## The change in volume per atom across point defects in crystals that contain lead: finding a match to a target

The task is to find, among 8 point defects in crystals that contain lead, a crystal whose change in volume per atom is -2.61 % to within 0.20 %. Candidates are computed one by one with GFN1-xTB in tblite.

Earlier calculations give the following values of distance to the site's neighbours for the candidates.

| candidate | crystal structure | defect | mean distance to neighbours (Å) |
|---|---|---|---|
| Si4PbC5 | R3m | Ga-doped, cell of 40 atoms | 2.1112 |
| PbSe | I4/mmm | 12.5% Au, +1% biaxial strain in the (001) plane | 3.0855 |
| Si5PbC6 | P3m1 | P-doped, cell of 36 atoms | 2.2364 |
| Si5Sn2Pb | Cm | Bi-doped, cell of 32 atoms | 2.7329 |
| CdPb4Se5 | I4/mmm | 12.5% Al | 2.8907 |
| CdPb3Te4 | R-3m | Cu-doped, cell of 32 atoms | 2.8966 |
| Si3PbC4 | P3m1 | Ta-doped, cell of 32 atoms | 2.1381 |
| Si5PbN8 | R-3m | C-doped, cell of 28 atoms | 1.9916 |

Earlier results for point defects in crystals that contain lead show that those with a larger distance to the site's neighbours mostly have a smaller change in volume per atom. This guides the choice of the next candidate.

We start with P-doped Si5PbC6, whose change in volume per atom comes out as 3.74 %. The result lies above the target. We therefore move to PbSe with 12.5% Au, with a larger distance to the site's neighbours of 3.0855 Å, and obtain -3.07 %. Since this falls short, we choose a candidate with a smaller distance to the site's neighbours, namely Cu-doped CdPb3Te4 (2.8966 Å). Its result is -2.59 %. The search is therefore over: this crystal meets the requirement.